## Density across crystals of space group Pmm2 that contain oxygen: search for a target value

This search looks for a crystal with a density of 9.91 g/cm³, within 0.20 g/cm³, among 17 crystals of space group Pmm2 that contain oxygen. Each candidate in turn gets a PET-OMAD-S calculation in UPET.

The mean atomic mass of each candidate is already known and appears in the table below.

```
candidate  mean atomic mass (u)
RbLiTa2O6                  55.0
Zn5CdO6                    44.6
HfSnPb2O6                  80.8
K2TaNbO6                   44.8
Hf3NbO8                    63.0
BaSrHf2O6                  67.8
Hf3SnO8                    65.2
Hf3TiO8                    59.3
Sr2HfTiO6                  49.8
WMoO6                      47.0
NaLiCo2O4                  26.5
KScZr2O6                   36.2
InCuTeO                    80.5
Ca2TiSnO6                  34.3
Ba2TaBiO6                  76.1
ZrSnPb2O6                  72.0
TaNbO5                     50.6
```

For crystals of space group Pmm2 that contain oxygen, earlier results indicate that the mean atomic mass and the density mostly rise together. The search therefore picks candidates by their mean atomic mass.

First, we calculate Hf3TiO8 and obtain 9.27 g/cm³. This is too low, so the next candidate has a higher mean atomic mass: Hf3SnO8, at 65.2 u. It gives 9.78 g/cm³. The calculation for Hf3SnO8 returns 9.78 g/cm³, close enough to 9.91 g/cm³. The search takes two runs.